**Share of Zn replaced by Cd as a control parameter for the volume per atom of ZnO (wurtzite)**

The question addressed here is at which share of Zn replaced by Cd the volume per atom of ZnO (wurtzite) reaches 16.127 Å³, within 0.200 Å³. It is answered by PBEsol calculations in the unnamed plane-wave code. The available runs are restricted to 0, 33.3, 50, 83.3 and 100 %, and no intermediate settings can be computed.

The initial run is made at 83.3 % and yields 15.272 Å³. This is too low, and a single run does not show in which direction to move. A second run is therefore made at 33.3 %, giving 13.031 Å³. As the previous step increased the distance from the target, the next run is made at 100 %, on the opposite side, with the result 16.085 Å³. Since this is within the tolerance, the search terminates here, having required three runs.

A complete record of the runs described above, in the order in which they were made, is given in the following table.

| share replaced (%) | volume per atom (Å³) |
|---|---|
| 83.3 | 15.272 |
| 33.3 | 13.031 |
| 100 | 16.085 |